Searching among crystals of space group P-6 that contain germanium for a given formation energy

Which of 8 crystals of space group P-6 that contain germanium has a formation energy of −0.87 eV/atom, give or take 0.04 eV/atom? To answer this, we calculate the formation energy of one candidate after another, using PBE in VASP. Earlier calculations already give the mean nearest-neighbour distance for each candidate, as listed in the following table.

| candidate | mean nearest-neighbour distance (Å) |
|---|---|
| Co6SiGeSn | 2.322 |
| Pd6SiGe2 | 2.503 |
| Pt6SiGe2 | 2.494 |
| Ge3Sn3P6N2 | 2.156 |
| Ti3Ir3Si2Ge | 2.507 |
| Ni6SiGe2 | 2.370 |
| Hf3Rh3SiGe2 | 2.577 |
| Ge3Sn3N8 | 1.914 |

Earlier results for crystals of space group P-6 that contain germanium show that those with a larger mean nearest-neighbour distance mostly have a lower formation energy, and we use this to guide the choice of candidates.

We start with Ge3Sn3P6N2, whose formation energy comes out as 0.10 eV/atom.

Because the value is above the target, we look for a larger mean nearest-neighbour distance and take Hf3Rh3SiGe2 (2.577 Å). Its result is −0.92 eV/atom.

A straight line through the last two results puts the target at a mean nearest-neighbour distance of about 2.556 Å. Nearest remaining: Ti3Ir3Si2Ge (2.507 Å), which gives −0.89 eV/atom.

This crystal is therefore the one we were looking for, and the search ends here.